## The isotropic strain at which CdTe (zinc blende) reaches the volume per atom I was after

My question here is simple: what isotropic strain brings the volume per atom of CdTe (zinc blende) to 34.07 Å³, give or take 0.20 Å³? To find out, I ran r2SCAN calculations in the unnamed plane-wave code. The settings available to me were limited to -3, -2.5, -2, -1.5, -1, -0.5 and 0 %.

My first run, at −0.5 %, gives 34.73 Å³.

So far the value was too high. It is well established that a stretched lattice has more volume per atom, so the next setting to try was −2 %, and it gave 33.18 Å³.

By a straight line through the last two points, the target should lie around −1.14 %. At −1 %, the nearest setting, the result is 34.20 Å³.

This is within the tolerance, so the search is over.